Finding the biaxial strain in the (10-10) plane at which ZnHgSe2 (P3m1) has the desired in-plane stress

At what biaxial strain in the (10-10) plane does the in-plane stress of ZnHgSe2 (P3m1) reach 1.4 GPa, within 0.1 GPa? This is determined by calculations with r2SCAN in GPAW. Only the settings -1.6, -0.8, +0.8 and +1.6 % are available for runs.

At +0.8 %, the first calculation yields 0.7 GPa.

The value obtained is too low. Physically, more stretching needs more tensile stress. The search accordingly proceeds to +1.6 %, with a result of 1.4 GPa.

This is within the tolerance, and the search ends here.